Finding the strain along [010] under uniaxial stress that gives Al5P4N (Imm2) a target minimum direct gap

For Al5P4N (Imm2) we ask which strain along [010] under uniaxial stress gives a minimum direct gap of 0.921 eV within 0.004 eV. The answer comes from a series of SCAN calculations carried out in VASP. Keep in mind that the structures were not relaxed with the same method: the relaxation was done with PBE. We can only run the calculation at the following settings: -1.6, -0.8, 0, +0.8 and +1.6 %.

At +0.8 %, the starting point, the result is 0.900 eV. We are below the target and need a second point to find the direction. At -0.8 % the result is 0.945 eV.

Drawing a straight line through the last two points, we expect the target at about +0.05 %. At 0 %, the nearest setting we can use, the result is 0.923 eV. This is close enough to 0.921 eV, so the search is complete after three runs.